At what pressure does the lattice parameter c of Mg2ZnO3 (Pmmm) come to 8.957 Å, within 0.005 Å? To find out, calculations were run with vdW-DF-C09 in SIESTA. Calculations are available only at the settings 0, 1.5, 3, 4.5 and 6 GPa.

Starting at 1.5 GPa, the calculation produces 8.985 Å. At this stage the value was too high. It is known that pressure usually shortens the lattice parameters. The search therefore turned to 4.5 GPa, and the result was 8.934 Å.

A straight line through the last two runs reaches the target at about 3.1 GPa. The nearest available setting is 3 GPa, which gives 8.958 Å. The result falls within the tolerance, which ends the search after three runs.